Identification of a crystal with a target mean nearest-neighbour distance among crystals of space group R3m that contain phosphorus

For a set of 10 crystals of space group R3m that contain phosphorus, a candidate with a mean nearest-neighbour distance of 2.3886 Å, within 0.0080 Å, was sought. The calculations were performed with tblite 0.8.0 and GFN1-xTB, one candidate at a time. The table below summarizes the mean atomic mass of the candidates, which was known prior to the search.

```
candidate	mean atomic mass (u)
In5AsP4	77.29
Al7As3P4	38.40
AlInAsP	61.92
Al5As2P2N	36.07
Al3In2As2P3	55.34
In4AsP2N	76.27
Al5As2P3	37.77
B5As2P2N	27.98
Ga5As2P2N	57.44
Al4AsP2N	32.35
```

For crystals of space group R3m that contain phosphorus, earlier results indicate that the mean nearest-neighbour distance is mostly larger when the mean atomic mass is higher. This relation was applied in selecting the candidates.

The search was started with Al3In2As2P3, giving 2.4080 Å.

The value being above the target, the next candidate was Al7As3P4, which has a lower mean atomic mass (38.40 u). It gave 2.3872 Å.

With this value, the crystal sought was found, and no further candidates were examined.